The aim is to find which of 11 crystals that contain aluminium has an effective electron mass of 0.085 mₑ, within 0.020 mₑ, calculating one candidate at a time with PBEsol in GPAW. Listed here is band gap for the candidates, as found in earlier calculations.

```
candidate,band gap (eV)
Al2CuAuSe4 (I-4),0.53
CaAl2Se4 (I-4),2.87
AlNO4 (P2_1),5.44
AlGa5As6 (Cm),0.56
SrTiAl2O6 (I-42m),1.40
AlInS3 (R32),1.49
AlGaInAs3 (Cm),0.54
YAlO3 (P6_3/mmc),3.56
ScAl2Ga3As6 (P31m),0.84
ZnAl2SiN4 (Pm),2.39
Al2SiO5 (Pnma),5.03
```

The choice of candidates draws on earlier results for crystals that contain aluminium, in which those with a larger band gap mostly show a larger effective electron mass.

Starting with AlInS3, the calculation gives 0.136 mₑ.

Too high. Next is SrTiAl2O6, whose band gap of 1.40 eV is smaller, with a result of 1.320 mₑ.

That is further from the target than before, so the band gap of SrTiAl2O6 did not predict it well. The search continues. Since the result is too high, Al2CuAuSe4 is chosen next for its smaller band gap of 0.53 eV, and it gives 0.079 mₑ.

With this result the crystal that was looked for has been found.